Searching crystals that contain oxygen for a wanted minimum direct gap

We are looking for a crystal among 11 crystals that contain oxygen whose minimum direct gap is 6.53 eV to within 0.20 eV. The minimum direct gap is calculated for one candidate after another, using r2SCAN+D3(BJ) in VASP. The table below lists the mean nearest-neighbour distance for each candidate, taken from earlier calculations.

| candidate | structure | mean nearest-neighbour distance (Å) |
|---|---|---|
| SiO2 | P6_222 | 1.61 |
| HfO2 | CdI2 type | 2.09 |
| AgBiCl2O | Cmcm | 2.46 |
| AlPO4 | I-42m | 1.59 |
| GaAgO2 | R-3m | 2.02 |
| PdO2 | CdI2 type | 2.01 |
| CO2 | Pbcn | 1.17 |
| ZnSn5O6 | Pm | 2.13 |
| La2SeO2 | P-3m1 | 2.54 |
| ZnSn2O3 | Cmm2 | 2.07 |
| CO2 | rutile | 1.17 |

Among crystals that contain oxygen, earlier results show that the minimum direct gap is mostly smaller when the mean nearest-neighbour distance is larger. This guided which candidate we tried.

We begin the search with CO2 (Pbcn) and obtain a minimum direct gap of 7.25 eV. Since we are above the target, we look for a larger mean nearest-neighbour distance. For AlPO4 it is 1.59 Å, and the result is 6.53 eV. With this result the crystal meets the requirement, and the search stops.